### Determination of the strain along [100] under uniaxial stress at which RbTe (Pbam) attains a prescribed volume per atom

The aim is to find the strain along [100] under uniaxial stress that brings the volume per atom of RbTe (Pbam) to 36.056 Å³, within 0.020 Å³. This is done by a sequence of calculations with LDA in CP2K. The settings open to calculation are restricted to 0, +0.8, +1.6 and +2.4 %.

A value of 35.916 Å³ results from the first run, at 0 %.

Because the current result is too low and stretching a crystal usually gives it more volume, the search proceeds to +1.6 %. The value found there is 36.223 Å³.

A straight line drawn through the last two points meets the target at about +0.73 %. The next run is carried out at the nearest available setting, +0.8 %, with the result 36.067 Å³.

This is within the tolerance, and the search ends.